The target is a band gap of 3.16 eV for H4CSN2 (Pnma), with a tolerance of 0.03 eV. The setting varied is pressure. Each run is an r2SCAN+D4 calculation in the unnamed plane-wave code. No setting other than 0, 2, 4, 6 and 8 GPa is open for a run.

Starting at 0 GPa gives a value of 3.70 eV.

The first run sat at the edge of the available settings. It came out too high. Settings on only one side are left to try. The run with 4 GPa gives 3.36 eV.

A linear estimate from the last two runs puts the target near 6.4 GPa. The run is made at 6 GPa, the closest available setting. The result is 3.25 eV.

By a straight line through the last two results, the target lies at about 7.6 GPa. 8 GPa is the nearest setting that can be used. It gives 3.15 eV.

This lies close enough to the target of 3.16 eV. The search stops after four runs.